Which of 10 crystals of space group I-4 has a volume per atom of 20.474 Å³, within 0.400 Å³? We answer this by calculating the volume per atom with PET-OMAD-S in UPET, one candidate after the other.

We already have the mean atomic mass for all candidates, as listed here.

| candidate | mean atomic mass (u) |
|---|---|
| VInCd2As4 | 86 |
| ZnGa2S4 | 48 |
| Ca2TiGeAs4 | 63 |
| MgAg2SnS4 | 61 |
| GaInB2N4 | 33 |
| ZnCuAgSnS4 | 60 |
| BaCaWMoO8 | 49 |
| GaPO4 | 27 |
| AlInCdSe4 | 81 |
| AgAuHgSiS4 | 83 |

For crystals of space group I-4, earlier results suggest that the volume per atom is mostly larger when the mean atomic mass is higher. The choice of candidates follows this trend. The search begins with GaPO4, whose volume per atom is 15.104 Å³. The result is below the target. We move to a crystal with a higher mean atomic mass, ZnGa2S4 at 48 u, and obtain 20.406 Å³. Its result is within the tolerance, so the search stops here with this crystal as the answer.